To see where the minimum direct gap of GaB3P2N2 (Pmm2) comes to 1.38 eV within 0.03 eV, I varied the pressure and calculated each case with LDA in CP2K. The structures themselves come from an earlier relaxation with rVV10. Of all the settings, only 0, 2, 4 and 8 GPa are open to me for runs.

The first calculation was at 8 GPa. It came out at 0.70 eV. The value from my first run was too low, and that run had used the last setting available in that direction. That left one side only, so I tried 2 GPa and got 1.18 eV. A straight line through the last two runs reaches the target at about -0.5 GPa. The nearest setting I could use was 0 GPa, and it gave 1.39 eV. That falls within the tolerance, so I did not need further runs. It took three runs in all.

Below are all the runs I just described, in the order I made them.

| pressure (GPa) | minimum direct gap (eV) |
|---|---|
| 8 | 0.70 |
| 2 | 1.18 |
| 0 | 1.39 |